Finding the biaxial strain in the (001) plane at which Mn2Cu3 (C2/m) reaches a set maximum atomic spin moment

Using PBEsol in GPAW 26.7.0, runs at several settings of biaxial strain in the (001) plane are made until the maximum atomic spin moment of Mn2Cu3 (C2/m) lies within 0.005 μB of 2.906 μB. Results can be obtained for 0, +1, +2 and +3 %, and for no other settings.

Run one is made at +2 % and gives 2.973 μB.

The result lies above the target. To find the direction, a second run is made at 0 %: 2.906 μB. That result is close enough to the target of 2.906 μB, and the search stops after two runs.